### LaIrGe3 (I4mm): setting the volume per atom by biaxial strain in the (001) plane

This brief seeks the biaxial strain in the (001) plane that brings the volume per atom of LaIrGe3 (I4mm) to 20.177 Å³ within 0.030 Å³, using r2SCAN in GPAW 26.7.0. The choice of setting is confined to -1, 0, +1 and +2 %.

The search starts at +2 %, which gives 20.401 Å³.
The value so far is too high. Since stretching a crystal usually gives it more volume, the next setting is 0 %, which gives 19.943 Å³.
The straight line through the two most recent runs meets the target at about +1.0 %. At +1 %, the nearest setting, the result is 20.175 Å³.
The result is close enough to the target, and no further runs are needed.